**Finding the pressure that gives SrSc2PbO6 (P4/mmm) a chosen volume per atom**

For SrSc2PbO6 (P4/mmm), the pressure is varied until the volume per atom reaches 13.12 Å³ within 0.04 Å³, with each run calculated by PBEsol in VASP 6.6.1. The choice is limited to 0, 3, 6 and 9 GPa, because runs were possible only at these settings.

A first run at 0 GPa results in 13.68 Å³.

Up to this point the value was too high. It is known that pressure lowers the volume per atom, so the search moved to 6 GPa and obtained 13.11 Å³.

This meets the target within the tolerance, which ended the search.